At which thickness of a hydrogen-capped film with (110) faces does the band gap of SiC (zinc blende) reach 2.84 eV, within 0.03 eV? This is answered by calculations with MS2 in GPAW. Only the settings 6.2, 7.8, 9.3 and 10.9 Å can be computed.

At 9.3 Å, the starting point, the result is 2.37 eV. This is too low. One run does not show which direction to take, so a second run is made at 10.9 Å, giving 2.14 eV. The value moved away from the target, so the direction is reversed. At 7.8 Å the result is 2.41 eV. The direction was right, but the value is still short of the target. A run further along, at 6.2 Å, gives 2.82 eV. This meets the target of 2.84 eV within the tolerance. The search is complete.